# Setting the volume per atom of GaIn3N4 (Pm) through the biaxial strain in the (010) plane

This section finds the biaxial strain in the (010) plane that gives GaIn3N4 (Pm) a volume per atom of 14.43 Å³. The tolerance is 0.03 Å³. PBEsol calculations in VASP 6.6.1 are used. Only the settings -1, 0, +1 and +2 % can be used.

We start at 0 %. The result is 14.37 Å³. The value so far is too low. Since stretching a crystal usually gives it more volume, the next setting is +1 %. It gives 14.54 Å³. The search ends without a match. The target of 14.43 Å³ sits between the results for 0 % and +1 %. These settings are adjacent, and neither result is close enough. The best is 0 %, giving 14.37 Å³. Interpolating linearly gives an estimate of about +0.4 %.